Share of Li replaced by Na as a route to a target volume per atom in Li2O (antifluorite)

The question is at which share of Li replaced by Na the volume per atom of Li2O (antifluorite) reaches 8.06 Å³, within 0.30 Å³. Calculations with PBEsol in VASP answer it. Calculations are available only at 0, 37.5, 50, 75 and 100 %, so the answer must be chosen from these settings.

In the first run, at 75 %, the value obtained is 12.83 Å³.
With the value above the target and no slope available from one run, a second run is made at 37.5 %, giving 10.53 Å³.
Still short of the target, the search continues in the same direction at 0 %, which yields 8.04 Å³.
The target of 8.06 Å³ is thereby reached within the tolerance, after three runs in total.
Interpolating between the calculated settings, 8.06 Å³ itself corresponds to roughly 0.3 %.